The question here was which of the 12 crystals that contain potassium reaches a band gap of 4.123 eV to within 0.200 eV. I used HSE06@PBE in GPAW and calculated the candidates one after the other. Before these calculations, I had relaxed the crystal structures with PBE.

I started from the known mean atomic mass of the candidates, listed below.

```
candidate            structure  mean atomic mass (u)
KPd2O3                    R-3m                  50.0
KAlGeO4                   P6_3                  29.0
KNaTaNbO6                 Pmm2                  43.2
CsKBa4As2Br4              Imm2                  99.2
KSbO3                      R-3                  41.8
KTa2AgO6                P4/mmm                  60.5
KLaSn2O6                 I-42m                  51.1
KLaMgMoO6                F-43m                  39.4
K2CaC2O6                  R-3m                  21.7
K4AgAuBiSb                  Cm                  99.0
KZnF3         cubic perovskite                  32.3
K3SO2                       P3                  30.2
```

Among crystals that contain potassium, a higher mean atomic mass mostly goes with a smaller band gap, according to earlier results. This helped me decide which candidate to try. My first calculation was for KPd2O3, with a result of 1.672 eV. The value was too low. I therefore picked K2CaC2O6, with a lower mean atomic mass of 21.7 u, and got 6.148 eV. A straight line through the last two results puts the target at a mean atomic mass of about 34.5 u. Of the candidates left, KZnF3 (32.3 u) comes nearest, and it gave 6.101 eV. Because the result was too high, I looked for a higher mean atomic mass and chose KNaTaNbO6 at 43.2 u. I got 3.728 eV. Using the last two results for a linear estimate, I expected the target at a mean atomic mass of about 41.4 u. Among the remaining crystals, KSbO3 with 41.8 u was the nearest, and its result was 4.243 eV. This crystal matches the target of 4.123 eV within the tolerance, which ended my search.